Aim of these runs: find the biaxial strain in the (001) plane at which the density of SrRuO3 (I4/mcm) comes to 6.38 g/cm³ within 0.01 g/cm³. Method: PET-OMat-S, program: UPET. I can only run the calculations at -1.5, -0.75, 0, +0.75 and +1.5 %.

The first setting I try is -1.5 %. Result: 6.43 g/cm³.

The last result is too high, and stretching a crystal usually lowers its density. I therefore chose -0.75 % as the next setting. Result: 6.38 g/cm³.

That is inside the tolerance, and I need no further runs.